**Finding the biaxial strain in the (100) plane at which TiSi (Cmmm) reaches a chosen volume per atom**

Using CP2K with PBE, several runs were made to find the biaxial strain in the (100) plane at which TiSi (Cmmm) has a volume per atom of 14.45 Å³, allowing a difference of 0.03 Å³. Only a fixed set of settings is available for the runs, namely -2.4, -1.2, 0, +1.2 and +2.4 %.

The value at -2.4 %, the first setting tried, is 14.39 Å³. The current result is too low. From physics it is known that stretching a crystal usually gives it more volume. Following this, the next run used -1.2 % and gave 14.54 Å³. The target of 14.45 Å³ lies between the results for -2.4 % and -1.2 %, which are neighbouring settings, but neither result is within the tolerance. The closest is -2.4 %, with 14.39 Å³. A straight line between the two results reaches the target at about -1.9 %.